# Selection of a crystal from crystals of the CsCl type for a set Fermi velocity

To identify which of 10 crystals of the CsCl type had a Fermi velocity of 5.602 ×10⁵ m/s within 0.200 ×10⁵ m/s, the candidates were calculated individually with LDA in ABINIT 10.8.3. These calculations were performed on structures relaxed in advance with PBE.

The candidates are listed below together with their mean atomic mass, which was known in advance.

| candidate | mean atomic mass (u) |
|---|---|
| TiRu | 74 |
| AlCu | 45 |
| AlRu | 64 |
| ZrPd | 99 |
| ZrCo | 75 |
| ZrTi | 70 |
| TaRu | 141 |
| IrRu | 147 |
| ZrRh | 97 |
| NaIn | 69 |

Among crystals of the CsCl type, a higher mean atomic mass had been found mostly to go with a lower Fermi velocity in earlier results. The search made use of this trend.

The first candidate was IrRu, whose Fermi velocity came out as 2.741 ×10⁵ m/s.

As the value fell short of the target, the next candidate was ZrPd, whose mean atomic mass was lower at 99 u. The result was 4.720 ×10⁵ m/s.

A straight line through the last two results put the target at a mean atomic mass of about 78 u. Of the candidates left, ZrCo came nearest, at 75 u, and it gave 3.951 ×10⁵ m/s.

The result for ZrCo moved away from the target, contrary to the rule of thumb, which showed that the mean atomic mass was not the only factor. To raise the result, a candidate with a lower mean atomic mass was selected, namely AlCu (45 u). It gave 9.203 ×10⁵ m/s.

By a linear estimate from the two latest results, the target corresponds to a mean atomic mass of about 66 u. The closest remaining candidate, AlRu at 64 u, yielded 5.517 ×10⁵ m/s.

The search concluded with AlRu, whose value of 5.517 ×10⁵ m/s met the target.